Calculations with HSE06@PBE in GPAW were run to find the number of layers that brings the band gap of SnSe2 (CdI2 type) to 1.23 eV, within 0.01 eV. The crystal structures were relaxed with PBE+D3(BJ) before these calculations. Runs are restricted to 1, 2, 3 and 5 layers, and no intermediate settings can be computed.

Starting at 5 layers, the calculation yields 1.10 eV. A value that is too low, from a first run at an extreme setting, leaves settings on one side only. Next in line was 3 layers, which gave 1.23 eV. That is close enough to 1.23 eV, so the search stops after two runs.